The target is an isotopically pure lattice thermal conductivity at 300 K of 45.2 W/(m K) for GaAlP2 (P-4m2), within 0.1 W/(m K). I varied the strain along [100] under uniaxial stress and calculated each setting with PET-OMat-S in UPET. The settings available to me are -1.5, 0, +1.5 and +3 %, and nothing in between.

I started at 0 %. That gives 45.5 W/(m K).

That lies above the target. A second run at +3 % was needed to find the direction. It gives 43.3 W/(m K).

The results at 0 % and +3 % bracket the target. The next run was at +1.5 %, in between, and gives 45.2 W/(m K).

That result meets the target within the tolerance. No further runs are needed.